Which crystal has a band gap of 5.53 eV, within 0.20 eV? There are 11 crystals that contain lithium to choose from. We calculate the band gap for one at a time, with PBEsol in VASP 6.6.1.

The table lists the known mean atomic mass of each candidate.

| candidate | mean atomic mass (u) |
|---|---|
| Li4Al4Si3Ge (P-43m) | 24.4 |
| LiGaGe (half-Heusler) | 49.8 |
| Li2GeTe3 (Imm2) | 78.2 |
| Li5AgSO2 (P4/mmm) | 23.0 |
| NaLiCl2 (P4/mmm) | 25.2 |
| SrCaLi4Nb4O14 (Amm2) | 31.3 |
| Li2PrAl2 (P4/nmm) | 41.8 |
| Li2MoGeS6 (R-3) | 37.5 |
| Li3NbTe4 (P-43m) | 78.0 |
| CaLiAlF6 (P312) | 20.9 |
| Na5Li3Te4 (P-43m) | 53.8 |

Among crystals that contain lithium, a higher mean atomic mass mostly goes with a smaller band gap. This is known from earlier results, and it guides our choice.

The search begins with Li2MoGeS6, which gives 0.00 eV. The value falls short of the target. Next is CaLiAlF6, with a lower mean atomic mass, namely 20.9 u. The calculation gives 7.75 eV. Draw a straight line through the last two points. It meets the target near a mean atomic mass of 25.7 u. The closest remaining candidate is NaLiCl2 (25.2 u). The result is 5.45 eV. So this is the crystal we wanted. The search took three runs.